This search covers 11 single layers. The target is a work function of 5.55 eV, within 0.05 eV. We run PBE in the unnamed plane-wave code for one candidate at a time.

The table below shows the mean nearest-neighbour distance for each candidate. These values come from earlier calculations.

| candidate | mean nearest-neighbour distance (Å) |
|---|---|
| Ge2Se3S | 2.52 |
| VS2 | 2.36 |
| Zn2CuI6 | 2.67 |
| NbFeSe4 | 2.45 |
| CrS2 | 2.35 |
| CrTe2 | 2.70 |
| HfTe2 | 2.90 |
| NbSbS4 | 2.51 |
| ZrTi2Se6 | 2.59 |
| CrSe2 | 2.49 |
| MoSeS | 2.49 |

We use a trend from earlier results. In single layers, a larger mean nearest-neighbour distance usually comes with a smaller work function.

The search begins with ZrTi2Se6, which gives 5.31 eV. The result is too low, so we go to a smaller mean nearest-neighbour distance. The next candidate is CrSe2 (mean nearest-neighbour distance 2.49 Å). We get 5.52 eV. This value is close enough to 5.55 eV. We have found our crystal.